The goal is to find, among 11 selenium vacancies, one with a defect formation energy of 3.430 eV to within 0.080 eV. We compute the defect formation energy candidate by candidate, using PBE+D3(BJ) in VASP 6.6.1. Earlier calculations have the maximum shift of a host atom for all the candidates, listed below.

\begin{tabular}{lrrr}
\hline
candidate & crystal structure & defect & max. shift of a host atom (Å) \\
\hline
WMoSe4 & P-6m2 & Se vacancy (next to 3 W), +0.75\% biaxial strain in the (0001) plane, cell of 23 atoms & 0.096 \\
ZrHf4TeSe9 & P3m1 & Se vacancy (site 5 of 9), cell of 44 atoms & 0.324 \\
Ta2Se & P4/nmm & Se vacancy, cell of 23 atoms & 0.079 \\
ZrHf2Se2S4 & C2/m & Se vacancy, cell of 26 atoms & 0.294 \\
Bi3SbTe4Se2 & R3m & Se vacancy (site 2 of 2), cell of 29 atoms & 0.138 \\
NbSeS & P-3m1 & Se vacancy, cell of 23 atoms & 0.415 \\
ZrSe3 & P2\_1/m & Se vacancy (site 2 of 3), cell of 31 atoms & 1.098 \\
TaWSe2S2 & P3m1 & Se vacancy (next to 3 W), cell of 23 atoms & 0.069 \\
ZrSnSe4 & P2/m & Se vacancy (next to 1 Sn and 2 Zr), cell of 23 atoms & 0.389 \\
Nb3MoSe4S4 & Pm & Se vacancy (site 2 of 4), cell of 23 atoms & 0.301 \\
ZrHfSe2S2 & P3m1 & Se vacancy (next to 3 Zr), cell of 23 atoms & 0.056 \\
\hline
\end{tabular}

Because earlier results for selenium vacancies show a larger maximum shift of a host atom mostly paired with a lower defect formation energy, the maximum shift of a host atom guides which candidate to try. Our first calculation is for the Se vacancy in Ta2Se, which comes to 1.425 eV. The result lies below the target. The next candidate therefore has a smaller maximum shift of a host atom, namely the Se vacancy in ZrHfSe2S2 at 0.056 Å, and gives 3.453 eV. Here we have it: this crystal is the one we wanted.